For Rh (fcc), the task is to tune the pressure until the volume per atom is 13.3 Å³, within 0.1 Å³. Each setting is calculated with GFN1-xTB in tblite. The setup allows runs at 0, 5, 10 and 15 GPa only, and nothing in between.

The search begins at 0 GPa, with a result of 14.3 Å³.
Our current value was too high. Physics helps here: pressure lowers the volume per atom. That fixes the side of the next setting, 10 GPa, and the run there gave 13.6 Å³.
Taking a straight line through the last two runs, we expect the target near 14.3 GPa. The run at 15 GPa, the nearest setting available, gives 13.3 Å³.
This lies close enough to the target value of 13.3 Å³, so no further runs are needed.